**Screening crystals of two elements for a target band gap**

Which of 9 crystals of two elements has a band gap of 1.020 eV, within 0.200 eV? The candidates are calculated one by one with WC in Quantum ESPRESSO. The crystal structures used here had previously been relaxed with HSE06.

The mean atomic mass of each candidate is already known and is listed below.

```
candidate,structure,mean atomic mass (u)
Li2O,Pnma,9.96
Al2O3,R-3c,20.39
Fe2O3,R-3c,31.94
MgSe,zinc blende,51.64
SiO2,P6_3/mmc,20.03
Ga2O3,R-3c,37.49
CdSe,zinc blende,95.69
BaO2,I4/mmm,56.44
ZrO2,P2_1/c,41.07
```

For crystals of two elements, earlier results indicate that the band gap is mostly smaller where the mean atomic mass is higher. The choice of the next candidate follows this.

The first crystal calculated is MgSe, with the result 2.459 eV.

With the value too high, BaO2 is chosen next for its higher mean atomic mass of 56.44 u. Its result is 2.071 eV.

This is too high, so a crystal with a higher mean atomic mass is taken next: CdSe, whose mean atomic mass is 95.69 u. It gives 0.363 eV.

The search ends here without a match. Taken together with the guiding rule, the results so far place the mean atomic mass of the wanted crystal between 56.44 u and 95.69 u, yet none of the untried candidates falls in this interval. The closest result, obtained after three runs, was that of CdSe, at 0.363 eV.